Finding the pressure that gives TiSnS4 (P-3m1) a chosen density

This section looks for the pressure at which the density of TiSnS4 (P-3m1) comes to 3.976 g/cm³ (to within 0.010 g/cm³). The calculations use PET-MAD-S 1.6+D3(BJ) in UPET. Calculations can be run only at the following settings: 0, 1, 2 and 3 GPa.

The search starts at 3 GPa. The result there is 4.141 g/cm³. So far the result is too high. Given that pressure raises the density, the setting on the side indicated is 1 GPa, and it yields 3.976 g/cm³. Since this is close enough to 3.976 g/cm³, the search ends at this point.